Setting the density of ZrTi3O8 (P2) by adjusting the pressure

Which pressure brings the density of ZrTi3O8 (P2) to 5.4 g/cm³, give or take 0.1 g/cm³? The calculations below, done with PBEsol in VASP, settle it. Runs were only possible at 0, 5, 10 and 15 GPa, so the answer is limited to those points.

A first run at 5 GPa yields 4.8 g/cm³.

Here the physics helps: pressure raises the density. With the current value too low, the search moves to 15 GPa, giving 5.3 g/cm³. With that, the target is met within tolerance and no further runs are needed.